## Screening crystals that contain gallium for a target formation energy

Among 11 crystals that contain gallium, the search looks for one whose formation energy comes to -1.15 eV/atom, give or take 0.05 eV/atom, calculating candidates one by one with PBE in ABINIT.

For every candidate, the mean atomic mass is known in advance and given in the following table.

```
candidate	mean atomic mass (u)
Sc2GaInO6 (R3)	37
AlGa3In4N8 (Pm)	50
GaN (zinc blende)	42
GaIn3N4 (P3m1)	59
Ga2InN3 (Imm2)	49
Ca3Ga3Ge2SnH3 (R3)	50
Al2Ga2SbAs2P (Cm)	62
AlGaBi2 (P4/mmm)	129
Ga10SbAsP8 (Pm)	57
GaIn2Sb3 (I-4m2)	111
Al6GaBN8 (Cm)	22
```

For crystals that contain gallium, previous calculations show that those with a higher mean atomic mass usually also have a higher formation energy, and the search makes use of this trend. For AlGaBi2, the first crystal tried, the result is 0.19 eV/atom. Since the value is above the target, the search moves to a crystal with a lower mean atomic mass, namely Al2Ga2SbAs2P (62 u), which gives -0.34 eV/atom. That is too high, so the next candidate should have a lower mean atomic mass: Al6GaBN8, with 22 u. It gives -1.14 eV/atom. The result sits close enough to the target to settle the matter, and the search ends with this crystal after three runs.